We want the pressure at which MgCdPb2O4 (P4mm) has a lattice parameter a of 4.0881 Å, give or take 0.0020 Å, and find it with rev-vdW-DF2 in VASP 6.6.1. The set of possible runs is fixed: 0, 2, 4 and 6 GPa.

We start at 0 GPa, which gives 4.1079 Å.

The current value is too high. It is known that pressure usually shortens the lattice parameters, so 4 GPa is the sensible next step. The run at 4 GPa gives 4.0894 Å.

This meets the target of 4.0881 Å within the tolerance, so no further runs are needed.